Calculations with LAK in VASP 6.6.1 are used to search 9 films with (010) faces. The target is an ionisation energy of 4.540 eV, with a tolerance of 0.100 eV. One candidate is calculated at a time. A prior relaxation with PBEsol provided the crystal structures.

The band gap of each candidate is known from earlier calculations. The values are listed below.

| candidate | crystal structure | film | band gap (eV) |
|---|---|---|---|
| SnPb4Se5(010) | R-3m | 8.6 Å | 1.1 |
| HfSnO4(010) | Cmmm | 13.6 Å | 2.5 |
| AgPS3(010) | C2/m | 6.7 Å | 2.2 |
| AlGa2N3(010) | Immm | 8.3 Å | 1.7 |
| Ga3In2As3P2(010) | Imm2 | 4.1 Å | 1.6 |
| SiGeO4(010) | Cmmm | 12.3 Å | 3.0 |
| Ga2Se3(010) | Cc | 17.5 Å | 1.8 |
| Si2GeN4(010) | P2_1/m | 7.4 Å | 1.5 |
| ZrTiO4(010) | P2/c | 10.2 Å | 3.7 |

We draw on earlier results for films with (010) faces. In these, a larger band gap usually comes with a higher ionisation energy. The search is guided accordingly.

A first calculation, for Ga3In2As3P2(010), gives an ionisation energy of 5.145 eV.

This is too high. The next candidate should have a smaller band gap. We take SnPb4Se5(010), with a band gap of 1.1 eV. It gives 4.570 eV.

With this result the target is met. The search ends here.